Calculations with MACE-MPA-0 in MACE are used to find the strain along [010] under uniaxial stress at which the transverse strain of CoAgAu2Sn4 (P2/m) comes to 0.19 %, within 0.04 %. The choice of setting is confined to -1, -0.5, +0.5 and +1 %, as runs cannot be performed anywhere else.

A first run was made at +0.5 %, giving -0.19 %. It is known that a crystal that is stretched in one direction usually shrinks across it. As the current value is too low, -0.5 % is chosen for the next run, and a value of 0.19 % is obtained. This agrees with the target of 0.19 % within the tolerance. The search is therefore completed, after two runs.